Which of the crystals of two elements has the longitudinal speed of sound we want?

Which of 12 crystals of two elements has a longitudinal speed of sound of 5.3 km/s, within 0.2 km/s? Calculations with PET-OMAD-S in UPET 0.3.1, one candidate at a time, can find out.

Each candidate's volume per atom has been calculated before, and the values are listed below.

| candidate | volume per atom (Å³) |
|---|---|
| CuRu3 (Pmm2) | 12.95 |
| Hg2Ir (P4/mmm) | 20.87 |
| NbGa3 (I4/mmm) | 15.46 |
| NiP2 (Pa-3) | 13.13 |
| HgTe (P3_121) | 29.87 |
| Na3P (P6_3/mmc) | 23.18 |
| Al3Ag (Cu3Au type) | 16.34 |
| SiSn (P3m1) | 26.87 |
| MoGe2 (I4/mmm) | 14.80 |
| La3Y (Cu3Au type) | 33.24 |
| CaF2 (fluorite) | 13.26 |
| CaLa3 (Cu3Au type) | 35.75 |

Guided by earlier results for crystals of two elements, the search relies on the finding that those with a larger volume per atom mostly show a lower longitudinal speed of sound.

The first candidate is CaLa3, and its longitudinal speed of sound comes out as 2.5 km/s.

Since the value is below the target, Na3P follows, its volume per atom of 23.18 Å³ being smaller. It returns 5.0 km/s.

A linear estimate aims at a volume per atom of about 21.67 Å³, and Hg2Ir, at 20.87 Å³, is the nearest candidate remaining. It gives 3.5 km/s.

Here Hg2Ir goes the wrong way, which shows that volume per atom is not the whole story. The search continues. Since the value is below the target, CuRu3 follows, its volume per atom of 12.95 Å³ being smaller. It returns 6.1 km/s.

The last two points suggest, along a straight line, a volume per atom near 15.39 Å³. Among those left, NbGa3 is closest at 15.46 Å³, and its result is 5.1 km/s.

This crystal fits, and the search ends here.